Among 13 crystals that contain indium, we search for one whose Young's modulus equals 63.2 GPa to within 9.0 GPa. Each candidate is calculated in turn with PBEsol in VASP 6.6.1. The formation energy of every candidate is already known from earlier calculations and is collected below.

```
candidate     structure  formation energy (eV/atom)
Sc2InN3           P-3m1                       −1.32
Sc2AlInN4          P3m1                       −1.20
Sc3InC            Pm-3m                       −0.73
Ga2InP3            P3m1                       −0.31
Y2InN3            P-3m1                       −1.22
AlGa2InSb4        P-42m                       −0.09
TaInNi2         Heusler                       −0.21
AlGaIn2SbAs3       Pmm2                       −0.21
AlInS3              R3c                       −0.81
In3Ni2Cu           Cmmm                       −0.17
Y2Sc2AlInN6        P2/m                       −1.37
In2BiP            P-4m2                        0.01
Al2InPN2           P3m1                       −0.48
```

Earlier results for crystals that contain indium show that those with a higher formation energy mostly have a lower Young's modulus. This trend guides the choice among the candidates.

1. The search starts with In2BiP, whose Young's modulus is found to be 47.5 GPa.
2. Since the value is too low, we move to a crystal with a lower formation energy, namely AlGa2InSb4 at −0.09 eV/atom. Its result is 65.8 GPa.

Since this result falls within the tolerance, this is the crystal that was sought, found after two runs.